Which pressure gives AlGa6Sb7 (Imm2) a lattice parameter a of 4.3277 Å, to within 0.0100 Å? This is determined by calculations with LAK in VASP 6.6.1. The available settings are 0, 1.5, 3 and 6 GPa, and runs at any other setting are not possible.

The first run, at 0 GPa, gives 4.4355 Å. The current value is too high. Since pressure usually shortens the lattice parameters, the next run uses 1.5 GPa, which gives 4.3925 Å. From the last two runs, a linear estimate gives roughly 3.8 GPa. The closest setting that can be used is 3 GPa. It yields 4.3534 Å. The direction was right, but the step was too short. Continuing to 6 GPa gives 4.2860 Å. Between the neighbouring settings 3 GPa and 6 GPa the result passes through 4.3277 Å, yet neither is within tolerance. The nearer of the two is 3 GPa, giving 4.3534 Å. The linear estimate for the target is about 4.1 GPa.